At what biaxial strain in the (110) plane does the density of BaTiO3 (P4mm) reach 5.786 g/cm³, within 0.010 g/cm³? Calculations with PET-OMat-S in UPET answer this. Only -2.4, -1.6, -0.8 and 0 % are open to calculation.

A first calculation at 0 % gives 5.728 g/cm³. The value so far is too low. Since stretching a crystal usually lowers its density, the next setting is -1.6 %. It gives 5.864 g/cm³. A linear estimate from the last two points gives about -0.68 %. We run the closest available setting, -0.8 %, and get 5.793 g/cm³. This meets the target, 5.786 g/cm³, within the tolerance. The search took three runs.